Calculations with revPBE in GPAW were used to find the biaxial strain in the (0001) plane that brings the effective hole mass of HfSiC2 (P3m1) to 1.36 mₑ within 0.09 mₑ. Calculations are available only at -1.6, -0.8, 0, +0.8 and +1.6 %.

At 0 %, the first calculation yields 0.95 mₑ. The result lies below the target. A second run at -1.6 %, needed to establish the direction, gives 0.54 mₑ. From a straight line through the previous two runs, the target is expected at about +1.60 %. The next run was therefore made at +1.6 % and gives 2.32 mₑ. The runs at 0 % and +1.6 % lie on either side of the target. The intermediate setting +0.8 % gives 1.41 mₑ. This value lies within the tolerance of the target, and the search stops here. An interpolation between the runs gives about +0.713 % as the setting for exactly 1.36 mₑ.

All runs are summarized in the table below, in the sequence in which they were carried out.

```
strain (%)  hole mass (mₑ)
0                     0.95
-1.6                  0.54
1.6                   2.32
0.8                   1.41
```